Biaxial strain in the (001) plane as a means of setting the phonon-limited electron mobility at 300 K of ScInN2 (P-4m2)

At which biaxial strain in the (001) plane does the phonon-limited electron mobility at 300 K of ScInN2 (P-4m2) reach 594 cm²/(V s), within 5 cm²/(V s)? This was determined by PBEsol calculations in Quantum ESPRESSO 7.5. Mobilities combine HSE06 bands (VASP) with GGA electron–phonon couplings (Quantum ESPRESSO). Only the following settings can be computed: -2, -1, 0, +1 and +2 %.

Starting at +1 %, the calculation returns 625 cm²/(V s). As the value exceeds the target and the direction is not yet known, the next run is placed at +2 %. It gives 644 cm²/(V s). A straight line through the last two runs reaches the target at about -0.6 %. The nearest available setting, -1 %, gives 562 cm²/(V s). A linear estimate from the last two results places the target near +0.2 %, so the next run is made at 0 %, yielding 594 cm²/(V s). This result is close enough to the target, within the stated tolerance, and the search ends at this point.